At what thickness of a film with (110) faces does the minimum direct gap of GaSb (zinc blende) reach 0.54 eV, to within 0.04 eV? We answer this with calculations using PBE+D3 in GPAW 26.7.0. The crystal structures had been relaxed beforehand with PBE. It should be borne in mind that the computations are limited to 4.4, 8.8, 13.2 and 17.6 Å.

We begin at 8.8 Å and obtain 0.86 eV.

Too high so far. To learn which way the value moves, we add a run at 17.6 Å, which yields 0.40 eV.

Since the target falls between the values found at 8.8 Å and 17.6 Å, we try 13.2 Å, which sits between them, and obtain 0.55 eV.

This meets the target of 0.54 eV within the tolerance, and the search ends after three runs.